For HgSe (zinc blende), the longitudinal speed of sound should reach 2.982 km/s, within 0.020 km/s. The task is to find the pressure at which this happens. Each run is a PBEsol calculation in VASP 6.6.1. The set of possible settings is 0, 2, 4, 6 and 8 GPa, and no others can be run.

At 6 GPa, the first run gives 3.243 km/s. The result is above the target. With only one run, the direction is not yet known. A second run at 4 GPa gives 3.167 km/s. A straight line through the last two runs reaches the target at about -0.9 GPa. The nearest available setting is 0 GPa. It gives 2.975 km/s. The result matches 2.982 km/s within the tolerance. So the search stops after three runs.